A change in volume per atom of 6.52 %, with a tolerance of 0.20 %, is to be found among 14 lead-doped crystals. Each candidate is calculated separately with SevenNet-0+D3(BJ) in SevenNet. From earlier calculations, distance to the site's neighbours is available for every candidate and is given in the table below.

```json
[
  {"candidate": "Bi2BrClO2", "crystal structure": "Imma", "defect": "Pb-doped, cell of 24 atoms", "mean distance to neighbours (Å)": 2.5052},
  {"candidate": "CdP2", "crystal structure": "Pna2_1", "defect": "Pb-doped, cell of 24 atoms", "mean distance to neighbours (Å)": 2.6711},
  {"candidate": "Bi3SbTe5Se", "crystal structure": "P1", "defect": "Pb-doped, cell of 30 atoms", "mean distance to neighbours (Å)": 3.1640},
  {"candidate": "Sc2InN3", "crystal structure": "P-3m1", "defect": "Pb-doped, cell of 36 atoms", "mean distance to neighbours (Å)": 2.4410},
  {"candidate": "InSe", "crystal structure": "P6_3/mmc", "defect": "Pb-doped, cell of 32 atoms", "mean distance to neighbours (Å)": 2.8266},
  {"candidate": "La2O3", "crystal structure": "P-3m1", "defect": "Pb-doped, cell of 45 atoms", "mean distance to neighbours (Å)": 2.6431},
  {"candidate": "Y2O3", "crystal structure": "Ia-3", "defect": "Pb-doped, cell of 40 atoms", "mean distance to neighbours (Å)": 2.4219},
  {"candidate": "As2Te3", "crystal structure": "R-3m", "defect": "Pb-doped, cell of 35 atoms", "mean distance to neighbours (Å)": 3.1159},
  {"candidate": "AlN", "crystal structure": "R3m", "defect": "Pb-doped, +2.25% biaxial strain in the (111) plane, cell of 32 atoms", "mean distance to neighbours (Å)": 2.1837},
  {"candidate": "Sb4SeS5", "crystal structure": "Cm", "defect": "Pb-doped, cell of 30 atoms", "mean distance to neighbours (Å)": 2.9530},
  {"candidate": "NaLiTaNbO6", "crystal structure": "R3", "defect": "Pb-doped, cell of 40 atoms", "mean distance to neighbours (Å)": 2.5573},
  {"candidate": "AlAgO2", "crystal structure": "R-3m", "defect": "Pb-doped, cell of 28 atoms", "mean distance to neighbours (Å)": 2.1773},
  {"candidate": "MgAl2C2", "crystal structure": "P-3m1", "defect": "Pb-doped, cell of 30 atoms", "mean distance to neighbours (Å)": 2.2841},
  {"candidate": "AlGa2AsP2", "crystal structure": "P3m1", "defect": "Pb-doped, cell of 24 atoms", "mean distance to neighbours (Å)": 2.6419}
]
```

Previous results on lead-doped crystals were used as a guide. For these, a larger distance to the site's neighbours has mostly been accompanied by a smaller change in volume per atom.

1. A first calculation for Pb-doped Bi2BrClO2 yields 1.64 %.
2. The value is too low. A candidate with a smaller distance to the site's neighbours, Pb-doped AlAgO2 at 2.1773 Å, was calculated next and yields 6.45 %.

This crystal meets the tolerance and is the one that was looked for.